Searching crystals of four elements for a target minimum direct gap

Which of these 11 crystals of four elements reaches a minimum direct gap of 0.954 eV, to within 0.100 eV? To find out, we run revPBE calculations in GPAW 26.7.0, one crystal after another. The geometries going into these calculations come from a prior relaxation with PBEsol.

The following table gives the mean atomic mass of each candidate, known before the search starts.

```
candidate,structure,mean atomic mass (u)
LuYAl2O6,P-3m1,41.4
BaHfBi2O6,R32,83.0
Al3SbAsP,Cm,51.4
Al2SiGeO7,Cm,24.2
MgZnGe2O6,Cm,33.1
GaIn2AsP2,Imm2,72.7
Na2CdSnSe4,C2/m,74.1
LaYSc2O6,P-3m1,41.4
CdPbSeS,R3m,107.7
ScInBN3,Cm,35.4
Ga6SbAsP4,Pm,61.6
```

Previous results for crystals of four elements show minimum direct gap mostly decreasing as mean atomic mass increases, so the candidates are chosen with that in mind.

For BaHfBi2O6, the first candidate, we get 0.671 eV.

Below target. Going to a lower mean atomic mass, we calculate Na2CdSnSe4 (74.1 u) and get 0.393 eV.

For Na2CdSnSe4, the value went the wrong way despite the rule of thumb. The mean atomic mass does not tell the whole story. We need to go up, so we try Ga6SbAsP4, whose mean atomic mass of 61.6 u is lower. The calculation gives 0.611 eV.

Since we fell short, the next choice is Al3SbAsP, with a lower mean atomic mass of 51.4 u. Its result is 0.953 eV.

This crystal meets the target within the tolerance. The search took four runs in total.